The strain along [11-20] under uniaxial stress that gives RhRu (P-3m1) a chosen volume per atom

The volume per atom of RhRu (P-3m1) should come to 13.87 Å³, within 0.01 Å³. The strain along [11-20] under uniaxial stress that achieves this is sought with r2SCAN in VASP. The available settings are 0, +1, +2 and +3 %, and nothing in between can be run.

At +1 %, the first result is 13.75 Å³. So far the result is too low, and stretching a crystal usually gives it more volume. That points to +3 %, which gives 13.87 Å³. Here the search ends, since the result is within the tolerance.